For TaSbO5 (Cmcm), the pressure giving a lattice parameter b of 8.9005 Å within 0.0200 Å is sought by calculation (PBE, VASP). Available settings for the runs: 0, 1.5, 3, 4.5 and 6 GPa. No other values can be run.

First run at 0 GPa: 9.3140 Å. With the value too high, 3 GPa is taken next, since pressure usually shortens the lattice parameters. Obtained: 9.0963 Å.

From a linear estimate through the last two points, the target lies at about 5.7 GPa. The nearest setting available is 6 GPa, which gives 8.8878 Å. The target was 8.9005 Å, and this result is within tolerance. Done.